Here I look among 9 crystals that contain cadmium for one with a minimum direct gap of 4.232 eV within 0.100 eV, calculating each candidate in turn with G0W0@PBE in ABINIT. Before these calculations, I relaxed the crystal structures with PBE+D3(BJ).

I use the known mean atomic mass of the candidates, given in the following table.

```
candidate,mean atomic mass (u)
CdH2O2 (P3m1),29.3
CdHgI2Br2 (P-4m2),121.1
CdCl2 (P4_2/nmc),61.1
MgCdPI (P3m1),73.6
Cd3SeS2 (C2),80.1
MgCdCl4 (P2/m),46.4
TiCdCl2O2 (Pmm2),43.9
CdSe (P3_221),95.7
CdHgBr4 (P-4m2),105.4
```

I choose using a trend from earlier results for crystals that contain cadmium: where the mean atomic mass is higher, the minimum direct gap is mostly smaller.

My first choice is CdSe, which gives 1.134 eV. The value is too low, so the next candidate is TiCdCl2O2, with a lower mean atomic mass of 43.9 u. It yields 4.194 eV. That matches the target of 4.232 eV within the tolerance, so I stop here.